## Target minimum optical phonon frequency for BaSi2 (CdI2 type): search over biaxial strain in the (10-10) plane

The biaxial strain in the (10-10) plane is sought at which BaSi2 (CdI2 type) has a minimum optical phonon frequency of 51.7 cm⁻¹, to within 2.0 cm⁻¹. The minimum optical phonon frequency is calculated with SevenNet-0 using SevenNet 0.13.0. Runs can be performed at -1.5, -0.75, +0.75 and +1.5 %, and at no other setting.

The first run, at −0.75 %, gives 61.5 cm⁻¹. This is above the target, and a single run does not show which way to go, so a second run is made at −1.5 %. It gives 51.1 cm⁻¹.

The result agrees with the target of 51.7 cm⁻¹ within the tolerance, so no further runs were made. Interpolation between the runs gives about −1.457 % as the setting for exactly 51.7 cm⁻¹.